Looking for the biaxial strain in the (0001) plane that gives In2TeSe (P-6m2) a mean nearest-neighbour distance of 2.779 Å (within 0.002 Å). Using rev-vdW-DF2 in VASP 6.6.1. Settings are limited to 0, +1.5, +3 and +4.5 %. Other values cannot be run.

Run 1, at 0 %, gives 2.766 Å.

So far the value is too low. We know that stretching a crystal usually moves its atoms apart. That points to +1.5 %, which gives 2.779 Å.

Close enough to 2.779 Å. Search done after two runs.